## The strain along [001] under uniaxial stress that gives Mn2ZnNi4Ge (C2/m) a chosen uniaxial stress

For Mn2ZnNi4Ge (C2/m), the uniaxial stress depends on strain along [001] under uniaxial stress. The aim is a value of -1.15 GPa, within 0.20 GPa. The calculations are done with MACE-MPA-0 in MACE 0.3.16. The settings at which a calculation may be performed are restricted to -2.4, -1.2, +1.2 and +2.4 %.

The first result is 1.78 GPa. It comes from the run at +2.4 %. So far the result was too high. It is known that more stretching needs more tensile stress. That pointed to +1.2 % as the next setting. The run gave 0.96 GPa.

Draw a straight line through the last two results. It meets the target near -1.9 %. The closest setting is -2.4 %, which gives -2.04 GPa. A linear estimate puts the target near -1.3 %. The nearest setting available is -1.2 %. There the result is -1.02 GPa. The target is met within the tolerance. That ends the search after four runs.